# Search over pressure for a wanted density of TaVSiC (R3m)

The aim of this search is to find the pressure at which the density of TaVSiC (R3m) reaches 8.804 g/cm³, within 0.040 g/cm³. Each setting is checked by a calculation with PBE in GPAW. Runs are possible only at the following settings: 0, 5, 10 and 15 GPa.

The initial run is made at 15 GPa and returns 9.300 g/cm³. The value obtained so far is too high. Because pressure raises the density, the search moves to 5 GPa, which gives 8.905 g/cm³. The last step moved the value in the right direction but not far enough, so the next run goes further, to 0 GPa, and gives 8.683 g/cm³. Between 0 GPa and 5 GPa, two neighbouring settings, the result crosses the target of 8.804 g/cm³, although neither run lands within the tolerance. The workflow reports 5 GPa as the closest, with 8.905 g/cm³, and notes that interpolating linearly between the two results gives about 2.7 GPa.